**Which of the crystals that contain zinc reaches a chosen transverse speed of sound**

Using HISS in the unnamed code, we calculate the transverse speed of sound of 10 crystals that contain zinc one after the other until one reaches 1.965 km/s within 0.090 km/s.

The following table gives, for every candidate, the mean nearest-neighbour distance known from earlier calculations.

| candidate | structure | mean nearest-neighbour distance (Å) |
|---|---|---|
| Zn2SiSnO6 | R3 | 1.85 |
| HfZn2SiO6 | R3 | 1.85 |
| Zn2SeO | P-4m2 | 2.17 |
| Zn2Si | antifluorite | 2.54 |
| MgZnS2 | P3m1 | 2.36 |
| ZnS | wurtzite | 2.33 |
| Zn3In3AsP2Te3 | Cm | 2.48 |
| TiZn2GeO6 | R3 | 1.88 |
| Zn2AlAuTe4 | I-42m | 2.64 |
| Zn2AlAgTe4 | I-42m | 2.65 |

The choice of the next candidate follows a trend seen in earlier results for crystals that contain zinc: a larger mean nearest-neighbour distance mostly comes with a lower transverse speed of sound.

For TiZn2GeO6, our first candidate, the calculation yields 4.376 km/s.

We are above the target and move to Zn2AlAgTe4, whose mean nearest-neighbour distance of 2.65 Å is larger. This gives 2.042 km/s.

The result meets the target of 1.965 km/s, so this crystal is the one sought.